Dependence of the mean nearest-neighbour distance of Hf5NbC6 (C2/m) on biaxial strain in the (001) plane

For Hf5NbC6 (C2/m), the biaxial strain in the (001) plane was sought at which the mean nearest-neighbour distance equals 2.325 Å to within 0.002 Å, using MACE with MACE-MPA-0. Runs can be carried out at -2, -1, 0, +1 and +2 % and at no other settings.

The first setting tested was +1 %, giving 2.312 Å. Because stretching a crystal usually moves its atoms apart, a result that is too low indicates on which side the next setting lies. +2 % was therefore run, giving 2.324 Å. At +2 %, the result of 2.324 Å satisfies the target of 2.325 Å. In total, two runs were needed.